# Searching crystals that contain nitrogen for a given electronic permittivity

Task: among 15 crystals that contain nitrogen, identify one whose electronic permittivity is 6.21 to within 0.20. The electronic permittivity is obtained with PBEsol calculations in VASP, one crystal at a time. The following table lists the band gap for each candidate, taken from earlier calculations.

| candidate | band gap (eV) |
|---|---|
| AlGa2N3 (P6_3mc) | 2.48 |
| Sc3GaN4 (P-6m2) | 1.26 |
| Li2SiN2 (I4/mmm) | 0.72 |
| YScIn2N4 (Pmm2) | 1.43 |
| ScInN2 (P-4m2) | 1.24 |
| YAl2Ga2InN6 (C2) | 1.44 |
| NaLiN2O6 (R-3) | 3.00 |
| Si5SnN8 (I-4) | 3.19 |
| GeN2 (Pa-3) | 2.39 |
| Ca2H3NO6 (P-62m) | 2.73 |
| AlNO4 (P3_221) | 5.51 |
| Sc2AlInN4 (P-4m2) | 1.75 |
| Sr2BN2Cl (R-3m) | 2.41 |
| Sr2BrN (R-3m) | 1.84 |
| ScAlN2 (Pmn2_1) | 1.23 |

Earlier results suggest that, for crystals that contain nitrogen, a larger band gap usually comes with a lower electronic permittivity, so we choose accordingly.

1. First, Sc3GaN4: 7.61.
2. Since the value exceeds the target, we choose a larger band gap: Sr2BrN (1.84 eV), which gives 5.14.
3. From the last two results, a straight line places the target at about 1.59 eV in band gap. We take YAl2Ga2InN6 (1.44 eV) and obtain 6.25.

That matches the target within the tolerance, and the search is complete after three runs.